Which of 15 crystals that contain magnesium has a formation energy of −1.42 eV/atom, within 0.07 eV/atom? To find out, I calculated the formation energy for one candidate at a time. I used PBE+D3(BJ) in VASP.

Earlier calculations give the mean nearest-neighbour distance for every candidate. We collect them in the following table.

\begin{tabular}{lrr}
\hline
candidate & structure & mean nearest-neighbour distance (Å) \\
\hline
Mg2ZnCl6 & C2/m & 2.480 \\
LiMgSb & P4/nmm & 2.780 \\
MgSnO2 & Imma & 2.057 \\
MgH2O2 & P-3m1 & 1.196 \\
MgZnSnO4 & Pmc2\_1 & 1.973 \\
Mg2PI & R3m & 2.534 \\
MgSbSe3 & R-3 & 2.563 \\
Mg2BiBr & R3m & 2.782 \\
MgZnSn2O4 & I4mm & 2.063 \\
Mg3CdO4 & P-43m & 2.012 \\
MgGeN2 & P-6m2 & 2.027 \\
Mg2PbIBr5 & Pm & 2.822 \\
MgZnO2 & P3m1 & 1.980 \\
MgZn2CdTe4 & P-4m2 & 2.687 \\
MgHgS10 & C2/m & 2.155 \\
\hline
\end{tabular}

The choice of candidate follows earlier results. For crystals that contain magnesium, the mean nearest-neighbour distance and the formation energy mostly rise together. I started with Mg2PI. The calculation gives −0.68 eV/atom. This result is too high. So the next candidate should have a smaller mean nearest-neighbour distance. I chose MgZnSn2O4, with a mean nearest-neighbour distance of 2.063 Å. It gives −1.48 eV/atom. This crystal meets the target. No further candidates need to be checked.